### Search for the biaxial strain in the (110) plane that yields a target strain normal to the plane in Ca3Pb (Cu3Au type)

This search addresses the biaxial strain in the (110) plane at which Ca3Pb (Cu3Au type) attains a strain normal to the plane of −0.4 % (tolerance 0.1 %), using UPET at the PET-OMat-S level. Runs could be performed at -2, -1, +1 and +2 % only.

At +2 %, a value of −0.7 % is obtained. The current value was too low. Given that a crystal that is stretched in a plane usually gets thinner across it, a run at +1 % was carried out, and −0.4 % was found. This result is within the tolerance, so the search was concluded.